## Target band gap for AlN (rock salt): search over thickness of a film with (110) faces

For AlN (rock salt), the thickness of a film with (110) faces giving a band gap of 1.144 eV within 0.050 eV is located by calculations with PBE in GPAW. Calculations are available only at the following settings: 4.3, 7.2, 10.1 and 12.9 Å.

Starting at 4.3 Å, the calculation returns 0.000 eV. The first run used the extreme setting at one end of the available range, and its value was already too low. Only settings on one side of it could therefore raise the value, and the next run used 7.2 Å, which gave 0.706 eV. The last step went in the right direction but not far enough. The next run, further on at 10.1 Å, gives 1.038 eV. The last change moved toward the target but fell short, so the next run is at 12.9 Å, further in the same direction. It gives 1.156 eV. This meets the target within the tolerance. In total, four runs were needed.